At which biaxial strain in the (001) plane does the strain normal to the plane of Si2SnO6 (C222) reach 1.082 %, within 0.200 %? Rigid-ion Morse calculations in LAMMPS answer this. Only the settings -1.6, -0.8, +0.8 and +1.6 % can be computed.

Run one, at +1.6 %: -2.216 %. So far the result is too low. Because a crystal that is stretched in a plane usually gets thinner across it, the search moves to -0.8 %. The result there is 1.067 %. The value falls within the tolerance, and no further runs are needed.